I looked for the pressure at which W3Si5Ge (Fmm2) has a volume per atom of 13.10 Å³, allowing 0.04 Å³ either way, using PBE in VASP. Runs are possible only at the following settings: 0, 4, 8, 12 and 16 GPa.

I began at 0 GPa, which gave 13.97 Å³. With the result too high, I relied on the fact that pressure lowers the volume per atom. That points towards 4 GPa, which gave 13.71 Å³. On a straight line through the two latest runs, the target falls at about 13.4 GPa. The run at 12 GPa, the closest available, gave 13.27 Å³. Drawing a straight line through the last two results, one arrives at about 15.1 GPa. The closest setting available is 16 GPa, and it gave 13.08 Å³. As this is within the tolerance, no further runs were needed. The search took four runs in total.